Among 8 films with (11-20) faces, we look for one whose ionisation energy comes to 5.28 eV, with a tolerance of 0.05 eV. We compute the ionisation energy candidate by candidate, using r2SCAN+D3(BJ) in the unnamed plane-wave code. Before these calculations, we relax the crystal structures with PBE. From earlier calculations, I already know the band gap of every candidate:

```
candidate           crystal structure    film  band gap (eV)
GdYSb2(11-20)                    R-3m   4.4 Å          0.738
Ga4SbAsP2(11-20)                  R3m  10.2 Å          0.917
AlGaIn2N4(11-20)                 P3m1   6.7 Å          1.260
Zn3CdO4(11-20)                   P3m1   6.7 Å          1.443
In4CdAs4S(11-20)                  R3m   6.5 Å          0.964
GaInAsN(11-20)                    R3m   7.4 Å          0.260
ZnHg4S5(11-20)                    R3m   4.2 Å          1.670
Zn2Cd2Te3Se(11-20)                R3m  11.1 Å          1.673
```

For films with (11-20) faces, earlier results link a larger band gap to a higher ionisation energy in most cases, and this guides the choice.

The first candidate is AlGaIn2N4(11-20), and its ionisation energy is 5.62 eV.

To bring the result down, we look for a crystal with a smaller band gap. In4CdAs4S(11-20), at 0.964 eV, gives 5.25 eV.

The result falls within the tolerance, so this is the crystal the search is after.